Among 12 crystals that contain selenium, which one has a minimum direct gap of 0.79 eV, within 0.06 eV? We calculate the minimum direct gap one candidate at a time with r2SCAN+D3(BJ) in VASP 6.6.1. All crystal structures had been relaxed with PBE+D3(BJ) before these calculations were run. For every candidate the mean atomic mass is already known, and here it is:

```
candidate           mean atomic mass (u)
Bi2Sb2Te3Se3 (Cm)                  128.1
Al4TeSe2S (P3m1)                    53.2
Sb2Se3 (C2/m)                       96.1
As2Se3 (C2/m)                       77.4
Al2Ga5InSe8 (P3m1)                  71.8
BiSbTeSe2 (R3m)                    123.3
Sn2SeS3 (Pmn2_1)                    68.8
ZnBeTeSe (Pmm2)                     70.2
Ga3InTe2Se2 (P3m1)                  92.1
Bi4Te3Se3 (P2/m)                   145.6
GaSe (P6_3mc)                       74.3
Bi2TeSe2 (R-3m)                    140.7
```

Earlier results for crystals that contain selenium show that a higher mean atomic mass mostly goes with a smaller minimum direct gap, and we use that to pick the next candidate.

The first candidate is ZnBeTeSe, with a minimum direct gap of 1.83 eV. We're above the target, so we pick Bi2Sb2Te3Se3, whose mean atomic mass of 128.1 u is higher. That gives 0.30 eV. Since that is too low, Sb2Se3, with a lower mean atomic mass of 96.1 u, is next. Result: 0.37 eV. The value is too low. The next choice is therefore GaSe, which has a lower mean atomic mass of 74.3 u, and its result is 1.27 eV. Drawing a straight line through the last two points, the target should sit near a mean atomic mass of 85.9 u. The closest remaining candidate is Ga3InTe2Se2, at 92.1 u, which gives 0.28 eV. Following a straight line through the last two results lands at a mean atomic mass near 82.9 u. As2Se3, at 77.4 u, is the nearest remaining match, and it gives 0.78 eV. That settles it: this crystal is the one we were looking for.